### Density of SrRuO3 (I4/mcm) as a function of pressure

The target is a density of 6.607 g/cm³ for SrRuO3 (I4/mcm), within 0.008 g/cm³. The setting to vary is the pressure. Each run uses PBEsol in Quantum ESPRESSO. The choice of setting is limited to 0, 1.5, 3 and 4.5 GPa.

At 3 GPa, the first run gives 6.714 g/cm³. The value so far is too high. We know that pressure raises the density. So the next setting is 1.5 GPa. It gives 6.662 g/cm³.

Draw a straight line through the last two results. It meets the target near −0.1 GPa. So the next run is at 0 GPa, which gives 6.610 g/cm³. That is close enough. The search took three runs.